This search goes through 12 crystals of space group Cmmm looking for a Debye temperature of 684.2 K within 10.0 K. The Debye temperature of each candidate comes from a separate rigid-ion Morse calculation in LAMMPS.

The table below lists the mean nearest-neighbour distance of each candidate, taken from earlier calculations.

```
candidate     mean nearest-neighbour distance (Å)
Ba2SrSn3O9                                  2.219
Mg3ZnO4                                     2.106
Ti2Sn3O10                                   1.982
Ba3Ti2SnO9                                  2.163
TiSiO4                                      1.841
SiGeSn2O8                                   1.872
SrCaZr2O6                                   2.185
Si3GeO8                                     1.827
TiSnO4                                      1.971
Ba2SrZr2SnO9                                2.237
GeSnO4                                      1.914
TiGeO4                                      1.907
```

Earlier results for crystals of space group Cmmm show that those with a larger mean nearest-neighbour distance mostly have a lower Debye temperature. This guides which candidate to try next.

To begin, we calculate Ba3Ti2SnO9 and obtain 521.0 K. Below target. Going to a smaller mean nearest-neighbour distance, we calculate Ti2Sn3O10 (1.982 Å) and get 668.4 K. Drawing a straight line through the two latest results, we expect the target near a mean nearest-neighbour distance of 1.963 Å. The closest remaining candidate is TiSnO4 (1.971 Å), which gives 691.4 K. TiSnO4 comes out at 691.4 K, close enough to 684.2 K. That completes the search in three runs.